This search looks for the biaxial strain in its plane at which the mean nearest-neighbour distance of WMoS4 (single layer) hits 2.411 Å to within 0.001 Å, using PBE as implemented in Quantum ESPRESSO. The setup allows runs at -0.5, 0, +0.5 and +1 % and at nothing in between.

Our first setting is 0 %. It gives 2.414 Å.

Our last value was too high, and since stretching a crystal usually moves its atoms apart, we know where to look next. The run at −0.5 % gives 2.411 Å.

This is close enough to the target of 2.411 Å, and the search stops after two runs.